## Finding the biaxial strain in the (001) plane for a target in-plane stress in Ti3VO8 (Cm)

The goal is the biaxial strain in the (001) plane at which Ti3VO8 (Cm) has an in-plane stress of −0.76 GPa, to within 0.10 GPa. Runs use MACE-MPA-0 in MACE 0.3.16. Settings available for runs: -1, -0.5, +0.5 and +1 %. Intermediate values are not covered.

Starting at +0.5 %, the result is 0.98 GPa.
The value so far is too high. Since more stretching needs more tensile stress, the next setting is −0.5 %, which gives −0.80 GPa.
With this result inside the tolerance, the search is complete.